We searched 11 crystals of space group P-42m for one with an elastic constant C33 of 238.6 GPa, within 7.0 GPa, calculating the elastic constant C33 of each candidate in turn with PBEsol in the unnamed plane-wave code.

The mean nearest-neighbour distance of each candidate was already known from earlier calculations and is listed below.

| candidate | mean nearest-neighbour distance (Å) |
|---|---|
| ScAl2InN4 | 1.9674 |
| YAl2InN4 | 1.9967 |
| Si14SnC | 2.2330 |
| LiTaCu2S4 | 2.3310 |
| Si14GeSn | 2.3739 |
| Ga4SbAs2P | 2.4402 |
| Al2HgTe4 | 2.6704 |
| CaAl2Te4 | 2.6903 |
| LiTaCu2Te4 | 2.6028 |
| LiTaCu2Se4 | 2.4472 |
| ZnAl2Te4 | 2.6383 |

Among crystals of space group P-42m, earlier results indicated that the elastic constant C33 was mostly lower where the mean nearest-neighbour distance was larger. The search was guided by this.

1. The search began with LiTaCu2Se4. Its elastic constant C33 was calculated as 33.4 GPa.
2. The result was below the target, and we moved to a smaller mean nearest-neighbour distance with ScAl2InN4 (1.9674 Å), which gave 240.5 GPa.

That result matched 238.6 GPa within the tolerance, so the search stopped after two runs.